**Which pressure gives Si7Ge3C4 (R3m) the wanted lattice parameter c**

LDA calculations in CP2K are used to find at which pressure the lattice parameter c of Si7Ge3C4 (R3m) equals 72.9392 Å, within 0.0700 Å. The accessible settings are limited to 0, 1.5, 3 and 6 GPa, and no intermediate values can be run.

The search starts at 0 GPa, which gives 73.5873 Å. It is known that pressure usually shortens the lattice parameters. With the current value too high, the search moves to 3 GPa, and the run returns 72.8094 Å. Since the results at 0 GPa and 3 GPa bracket the target, 1.5 GPa is tried next and gives 73.1735 Å. Since 1.5 GPa and 3 GPa are adjacent settings whose results enclose the target of 72.9392 Å, no further setting can be tried, and neither result is within the tolerance. The closest value is 72.8094 Å, from 3 GPa. By linear interpolation, the target would be reached at about 2.5 GPa.

Below, each run described above appears in the sequence in which it was performed.

```
pressure (GPa)    c (Å)
0               73.5873
3               72.8094
1.5             73.1735
```